The task is to find a crystal with a surface energy of 0.560 J/m² among 8 films with (11-20) faces that contain arsenic. A result within 0.010 J/m² counts. We run SevenNet-0+D3(BJ) in SevenNet, one candidate at a time. Each candidate's mean nearest-neighbour distance is known from earlier calculations. The table lists them.

\begin{tabular}{lrrr}
\hline
candidate & crystal structure & film & mean nearest-neighbour distance (Å) \\
\hline
Ga2AsP(11-20) & R3m & 7.8 Å & 2.3594 \\
B2SbAs(11-20) & P3m1 & 5.3 Å & 2.0984 \\
AlGa3Sb2As2(11-20) & P3m1 & 4.2 Å & 2.4952 \\
AlGa4As5(11-20) & R3m & 8.1 Å & 2.4355 \\
Al2AsP(11-20) & P3m1 & 9.8 Å & 2.3734 \\
Al5As2P3(11-20) & R3m & 5.9 Å & 2.3502 \\
Ga5As3P2(11-20) & R3m & 7.9 Å & 2.3809 \\
GaInAsP(11-20) & P3m1 & 6.1 Å & 2.4345 \\
\hline
\end{tabular}

Here a rule from films with (11-20) faces that contain arsenic helps. As the mean nearest-neighbour distance goes up, the surface energy mostly goes down in these crystals. We choose accordingly. We begin with GaInAsP(11-20). Its calculated surface energy is 0.668 J/m². Too high, so the next pick has a larger mean nearest-neighbour distance. That is AlGa3Sb2As2(11-20), at 2.4952 Å, and it comes out at 0.557 J/m². That is our crystal. In total we made two runs.